Worked example: a target bulk modulus among crystals that contain zinc

Exercise: which of 12 crystals that contain zinc has a bulk modulus of 150.61 GPa, within 5.00 GPa? The bulk modulus is calculated with MACE-MPA-0 in MACE, one candidate at a time.

Below, formation energy for each candidate, taken from earlier calculations.

| candidate | structure | formation energy (eV/atom) |
|---|---|---|
| ZnNiS4 | P2_1/c | -0.293 |
| MgZnH4Se2O10 | P-1 | -1.320 |
| Zn3CuO4 | P3m1 | -1.301 |
| ZnAl6In3 | P1 | 0.104 |
| ZnAl2P2I2 | C2 | -0.384 |
| ZnTl2SnS4 | C2/m | -0.436 |
| Mg9ZnCd2O12 | C2/m | -2.403 |
| Mg2Zn2CdO5 | Cm | -1.949 |
| ZnO | wurtzite | -1.572 |
| RbScZnN2 | P-4m2 | -0.610 |
| MgHf2ZnO6 | R3 | -3.047 |
| MgZnGeO4 | I2_12_12_1 | -2.076 |

For crystals that contain zinc, earlier results show that those with a higher formation energy mostly have a lower bulk modulus, so the choice follows formation energy.

First, Mg2Zn2CdO5. Its bulk modulus comes out as 107.88 GPa. To bring the value up, we choose a lower formation energy. MgHf2ZnO6 has -3.047 eV/atom and gives 148.75 GPa. This is the one looked for. It agrees with 150.61 GPa within the tolerance.